The task is to find a crystal with a density of 6.9 g/cm³, within 0.2 g/cm³, among 12 crystals of space group Amm2. Calculations run one by one with SCAN in VASP. Known mean atomic mass of each candidate:

```
candidate  mean atomic mass (u)
MgCd3O4                    53.2
TiWSi4                     57.3
In4Sb3As                  112.4
TaAlRu                    103.0
BaSrZr2O6                  50.3
TaCr2WP4                   74.1
KLaZr2O6                   45.6
KLaHf2O6                   63.1
MgZn3O4                    35.6
GePb4C3                   117.2
KLaTi2O6                   37.0
NbAlRu                     73.7
```

For crystals of space group Amm2, earlier results link mean atomic mass and density. A higher mean atomic mass mostly means a higher density. The next candidate is chosen on that basis.

1. The search starts with KLaTi2O6, which gives 5.2 g/cm³.
2. The value is too low, so the search moves to a higher mean atomic mass. KLaHf2O6 has 63.1 u, and its result is 7.7 g/cm³.
3. Linear estimate: mean atomic mass about 54.7 u. Closest left: MgCd3O4, at 53.2 u. Value: 5.6 g/cm³.
4. Drawing a straight line through the last two results gives a mean atomic mass of about 59.3 u. TiWSi4, at 57.3 u, is the nearest candidate left. Its result is 6.9 g/cm³.

The target was 6.9 g/cm³. This crystal meets it. No further candidates are needed.